## How the biaxial strain in the (010) plane sets the volume per atom of Hf3C2N (C2/m)

We want to find the biaxial strain in the (010) plane at which the volume per atom of Hf3C2N (C2/m) reaches 12.346 Å³, within 0.020 Å³. To answer this, we run PBEsol calculations in VASP 6.6.1. Only the following settings can be computed: 0, +0.75, +1.5 and +2.25 %.

At 0 %, the first calculation yields 11.933 Å³. The result is too low. Physics helps with the next choice here: stretching a crystal usually gives it more volume. Following this, we move to +1.5 %, which gives 12.207 Å³. If we draw a straight line through the last two results, it meets the target near +2.26 %. We therefore run at +2.25 %, the closest available setting, and obtain 12.346 Å³. This is within the tolerance, so the search ends here.